The task is to find the strain along [0001] under uniaxial stress at which InAlN2 (P3m1) has a volume per atom of 12.738 Å³, to within 0.010 Å³. The calculations use WC in Quantum ESPRESSO. For this question, results exist at -4.5, -3, -1.5 and 0 % only.

A first calculation at 0 % yields 12.911 Å³.

Because stretching a crystal usually gives it more volume, a result that is too high tells us which side to search on. The next run uses -1.5 % and gives 12.821 Å³.

From the last two runs, a linear estimate places the target at roughly -2.9 %. The next run is at -3 %, the closest available setting, and yields 12.739 Å³.

The value is within the tolerance, which completes the search after three runs.

The complete set of runs described here is given in the table that follows, in chronological order.

```
strain (%),volume per atom (Å³)
0,12.911
-1.5,12.821
-3,12.739
```